For GaAlAs2 (P3m1), the maximum zone-centre phonon frequency without LO shift depends on the pressure. Using PBEsol in GPAW, we search for the pressure that gives 395.54 cm⁻¹, within 2.00 cm⁻¹. Consider only 0, 2, 4 and 8 GPa, since runs at any other setting are not possible here.

At 4 GPa, the calculation yields 376.63 cm⁻¹. The value is below the target, and a single point gives no direction. We therefore try 2 GPa, which gives 365.79 cm⁻¹.

From the last two runs, a linear estimate gives 7.5 GPa. The run at the nearest setting, 8 GPa, yields 396.17 cm⁻¹. The tolerance is satisfied, and the search is complete.

All runs are tabulated below in the order performed.

```
pressure (GPa)  max. phonon at Γ, no LO shift (cm⁻¹)
4                                             376.63
2                                             365.79
8                                             396.17
```